**Search over pressure for the target effective electron mass of LiSn2BiO6 (R3)**

The task is to determine the pressure that brings the effective electron mass of LiSn2BiO6 (R3) to 0.91 mₑ within 0.01 mₑ. All runs use PBEsol in VASP. Only the settings 0, 2, 4, 6 and 8 GPa can be run.

The search starts at 0 GPa, which gives 0.96 mₑ. The extreme setting used first gave a value above the target, so the search continues on one side only, with 2 GPa. The result is 0.93 mₑ.

Drawing a straight line through the last two points puts the target near 3.3 GPa. The run at 4 GPa, the closest available setting, gives 0.91 mₑ. This is within tolerance of the target, and the search ends.